Which of 10 crystals that contain oxygen has a band gap of 3.879 eV, within 0.100 eV? To answer this, the band gap is calculated with PBEsol+D3(BJ) in SIESTA for one candidate after another. Before these calculations, the structures were relaxed with HSE06.

The known mean atomic mass of all candidates is listed below.

```
candidate         structure  mean atomic mass (u)
SnSiO4                F-43m                 35.13
LaLuAl2O6            P4/mmm                 46.38
SnSiO4               P4_122                 35.13
LaAlO3                 R-3c                 42.78
Ba4BiPO                I4mm                115.04
MgSiO3                 Cmcm                 20.08
SnSiO4                 Pmma                 35.13
ZnSnO3                  R3c                 46.42
LaAlO3     cubic perovskite                 42.78
KTlO                   C2/m                 86.49
```

Earlier results for crystals that contain oxygen show that those with a higher mean atomic mass mostly have a smaller band gap. This guides the choice of candidates.

1. The search begins with MgSiO3. Its band gap is 5.000 eV.
2. That is too high. A candidate with a higher mean atomic mass is needed, so LaAlO3 (R-3c) (42.78 u) comes next and gives 3.906 eV.

With this result, the search for a crystal near 3.879 eV is complete.